For Hf (hcp), the biaxial strain in the (0001) plane required to bring the density to 12.979 g/cm³, within 0.040 g/cm³, was established by a series of PET-OMat-S calculations with UPET. Runs can be performed only at the settings -2, -1, 0, +1 and +2 %, and no intermediate values are accessible.

The first calculation, performed at 0 %, yielded 13.227 g/cm³.

The value obtained so far was too high. Since stretching a crystal usually lowers its density, the search moved to +2 %, which gave 12.872 g/cm³.

Linear estimation from the last two runs gives approximately +1.4 %. The calculation was therefore performed at +1 %, the nearest setting available, and gave 13.047 g/cm³.

Although the target of 12.979 g/cm³ is bracketed by the results for the neighbouring settings +1 % and +2 %, both deviate from it by more than the tolerance. The best agreement is found for +1 %, with 13.047 g/cm³. By linear interpolation, the target would be reached at roughly +1.4 %.